Which pressure brings NiIrRu2 (P2/m) to the set lattice parameter a

Goal: find the pressure at which the lattice parameter a of NiIrRu2 (P2/m) reaches 4.412 Å, within 0.004 Å. Calculations with LDA in SIESTA answer this. Calculations are available at 0, 5, 10 and 20 GPa and at no other settings.

Run one is at 10 GPa and gives 4.449 Å.

Pressure usually shortens the lattice parameters. With the current value too high, that points to 20 GPa, which gives 4.413 Å. The search ends with this run, as the result lies within the tolerance.